## The band gap of BN (Fmm2) as a function of biaxial strain in the (010) plane

To pin down the biaxial strain in the (010) plane at which BN (Fmm2) had a band gap of 3.341 eV, within 0.020 eV, a series of LDA runs was made in VASP 6.6.1. Only a fixed set of settings was available for the simulations: -3, -1.5, 0, +1.5 and +3 %.

The first run, at 0 %, gave 3.210 eV.

Too low, and with only one point the direction was unknown. A second run at -3 % gave 3.375 eV.

The results at -3 % and 0 % fell on either side of the target, so the search moved to -1.5 %, which gave 3.294 eV.

Neither of the two neighbouring settings, -3 % and -1.5 %, gave a result within the tolerance, even though 3.341 eV lay between their values. The best of them was -3 %, with 3.375 eV. A straight line between the two results met the target at roughly -2.4 %.